Using PBEsol in VASP, we calculate the maximum zone-centre phonon frequency without LO shift of one candidate at a time, looking among 9 crystals of four elements for one that gives 930.66 cm⁻¹ within 20.00 cm⁻¹. Each candidate's mean atomic mass is known in advance and appears in the table.

\begin{tabular}{lrr}
\hline
candidate & structure & mean atomic mass (u) \\
\hline
Ca2ZrSnO6 & Fm-3m & 38.61 \\
Ba2LaSbO6 & R-3 & 63.13 \\
NaBiPI & R3m & 97.46 \\
AlGaPN & Pmm2 & 35.42 \\
ZnCdAsI & R3m & 94.90 \\
BaLi4Se2I2 & P4/mmm & 64.09 \\
NbAl2SbO8 & Cm & 33.05 \\
ScTaPb2O6 & Amm2 & 73.63 \\
MgPbTeSe & Pmm2 & 109.52 \\
\hline
\end{tabular}

Among crystals of four elements, earlier results show that the maximum zone-centre phonon frequency without LO shift is mostly lower when the mean atomic mass is higher. This guides our choice of candidate.

Starting with BaLi4Se2I2, we get a maximum zone-centre phonon frequency without LO shift of 383.10 cm⁻¹. Too low. The next candidate should have a lower mean atomic mass, so we take NbAl2SbO8, at 33.05 u, and get 934.01 cm⁻¹. This crystal matches the target closely enough, and the search is complete.